**A search for effective electron mass among crystals of space group P3m1**

Target: an effective electron mass of 0.44 mₑ, within 0.03 mₑ. Candidates: 10 crystals of space group P3m1. Method: PBE in CP2K, one calculation per candidate. Structure relaxation was done separately, with LDA, ahead of the calculations reported here. From previous calculations, the minimum direct gap of every candidate is known. The table lists them.

```json
[
  {"candidate": "LaAlO3", "minimum direct gap (eV)": 2.82},
  {"candidate": "Al4GaInN6", "minimum direct gap (eV)": 1.63},
  {"candidate": "AlGaIn4N6", "minimum direct gap (eV)": 0.40},
  {"candidate": "LaInO3", "minimum direct gap (eV)": 1.76},
  {"candidate": "Si5SnC6", "minimum direct gap (eV)": 2.42},
  {"candidate": "LaYO3", "minimum direct gap (eV)": 4.46},
  {"candidate": "YGaBiN3", "minimum direct gap (eV)": 0.56},
  {"candidate": "LaScO3", "minimum direct gap (eV)": 3.89},
  {"candidate": "YScGaN3", "minimum direct gap (eV)": 1.75},
  {"candidate": "YAlGaN3", "minimum direct gap (eV)": 1.46}
]
```

Previous results for crystals of space group P3m1 point to a simple pattern. Where the minimum direct gap is larger, the effective electron mass is mostly larger as well, and the search follows that. The search opens with LaYO3, and the result is 0.86 mₑ. The result is above the target. Moving to a smaller minimum direct gap, we try Si5SnC6 (2.42 eV), which gives 0.43 mₑ. This crystal fits the target, and the search ends here.